Here it is shown how the biaxial strain in its plane can be found at which the film height of MgCdH4O4 (single layer) equals 3.982 Å to within 0.007 Å. Each run is a calculation with PBEsol in VASP. The choice of settings is limited, since a run can be set up only at 0, +1, +2 and +4 %.

The first run is made at 0 %, and a value of 4.123 Å is obtained. A value that is too high was found at the first setting, which lies at the edge of the available range. All remaining candidates are on one side of it. +1 % is therefore chosen, and the result is 4.087 Å.

A straight line through the last two runs reaches the target at about +3.9 %. The nearest setting available is +4 %, where 3.986 Å is obtained. The required accuracy has been reached, and the search is finished with three runs.

In the following table, the runs are shown in the sequence in which they were made.

```
strain (%)	height (Å)
0	4.123
1	4.087
4	3.986
```